**Adjusting the pressure to set the mean nearest-neighbour distance of SiC (zinc blende)**

The question was at which pressure the mean nearest-neighbour distance of SiC (zinc blende) would reach 1.876 Å, within 0.003 Å. Calculations with SCAN in VASP were used to answer it. Only the settings 0, 5, 10 and 15 GPa were open to calculation.

Starting at 0 GPa, the calculation gave 1.884 Å.
Because pressure usually brings the atoms closer together, and the value up to this point was too high, 10 GPa was taken as the next setting. It yielded 1.859 Å.
A straight line through the last two runs reached the target at about 3.2 GPa. The nearest available setting was 5 GPa, which gave 1.871 Å.
The results for 0 GPa and 5 GPa, two neighbouring settings, bracketed the target of 1.876 Å without either lying within the tolerance, so no setting was found. The closest result, 1.871 Å, came from 5 GPa. A linear estimate put the crossing at about 3.1 GPa.